Target: an elastic constant C13 of 43 GPa, give or take 2 GPa. Candidates: 12 crystals of three elements. Method: BEEF-vdW in VASP, one crystal per run. From earlier calculations, the mean nearest-neighbour distance of each candidate is already known:

| candidate | structure | mean nearest-neighbour distance (Å) |
|---|---|---|
| Sb2SeO2 | I4/mmm | 2.47 |
| InAgS2 | I-42d | 2.54 |
| ScAuO2 | R-3m | 2.10 |
| CuInS2 | P-4m2 | 2.40 |
| NaBeBi | P6_3/mmc | 2.81 |
| Sr2PbO4 | I4/mmm | 2.23 |
| AlAgTe2 | I-42d | 2.71 |
| ScAuTe2 | R-3m | 2.70 |
| Sr2SiO4 | I4/mmm | 2.05 |
| AlGaIr2 | P4/mmm | 2.63 |
| Y2Sc2O | P4/mmm | 2.53 |
| TlCuS2 | P-4m2 | 2.42 |

Earlier results on crystals of three elements link the two properties. Where the mean nearest-neighbour distance is larger, the elastic constant C13 is mostly lower, and this guides which candidate to try.

We start with Sb2SeO2, which gives 36 GPa. Below target. Next is TlCuS2, with a smaller mean nearest-neighbour distance of 2.42 Å. Result: 43 GPa. That fits, so the search stops with this crystal after two runs.